We determine the pressure at which the lattice parameter a of Si3N4 (I-43d) reaches 6.4533 Å to within 0.0060 Å, using PBEsol calculations in Quantum ESPRESSO. Runs are available exclusively at 0, 4, 8, 12 and 16 GPa, and no intermediate settings were examined.

At 12 GPa, the first run returns 6.3660 Å.

The present value is too low. Because pressure usually shortens the lattice parameters, the appropriate next setting is 8 GPa, and this yields 6.3948 Å.

A straight line through the last two runs reaches the target at approximately -0.1 GPa. The nearest available setting, 0 GPa, gives 6.4574 Å.

This value meets the target within the tolerance, and no further calculations are required.

For reference, the complete set of runs is given below in order of execution.

| pressure (GPa) | a (Å) |
|---|---|
| 12 | 6.3660 |
| 8 | 6.3948 |
| 0 | 6.4574 |